Using SCAN+rVV10 in VASP, I searched for the share of S replaced by Te that gives AlAgS2 (P3m1) a maximum gap near the Fermi level of 2.22 eV, within 0.04 eV. All structures come from an earlier relaxation with HSE06. My calculations cover 0, 2.78, 5.56 and 12.5 % and nothing else.

I start at 2.78 %, which gives 1.86 eV.

As the value is too low and one run leaves the direction open, my second run is at 5.56 %, with 1.79 eV.

The last step went the wrong way, so I go to 0 % instead, which gives 2.23 eV.

This is within the tolerance, so I stopped after three runs.